Al3InP4 (Amm2): setting the mean nearest-neighbour distance by biaxial strain in the (100) plane

For Al3InP4 (Amm2), runs with MACE-MPA-0 in MACE 0.3.16 search for the biaxial strain in the (100) plane that brings the mean nearest-neighbour distance to 2.3755 Å, within 0.0020 Å. Runs are possible only at -2, -1, 0, +1 and +2 %.

A first calculation at 0 % returns 2.4015 Å.

It is known that stretching a crystal usually moves its atoms apart. With the current value too high, that points to -1 %, and the run there gives 2.3881 Å.

By a linear estimate, the target lies at about -1.9 %. Running at the nearest setting, -2 %, yields 2.3755 Å.

This falls within the tolerance, so the search for 2.3755 Å ends with three runs.

All runs described above are listed below in the order in which they were made.

| strain (%) | mean nearest-neighbour distance (Å) |
|---|---|
| 0 | 2.4015 |
| -1 | 2.3881 |
| -2 | 2.3755 |